Band gap of LiCuBrCl (P3m1) as a function of thickness of a film with (11-20) faces

The task is to find the thickness of a film with (11-20) faces at which the band gap of LiCuBrCl (P3m1) reaches 2.142 eV, within 0.020 eV. PBEsol calculations in GPAW with local orbitals provide the answer. The setup permits calculations at 3.9, 7.8, 11.6 and 15.5 Å and at no other settings.

We start at 15.5 Å and obtain 1.575 eV. Because the first run sits at an end of the range and falls short, the search continues on the one remaining side. Setting 7.8 Å follows and yields 2.188 eV. The results at 7.8 Å and 15.5 Å fall on either side of the target, so we run 11.6 Å in between and obtain 2.143 eV. This is close enough to 2.142 eV to meet the tolerance, so no further runs follow.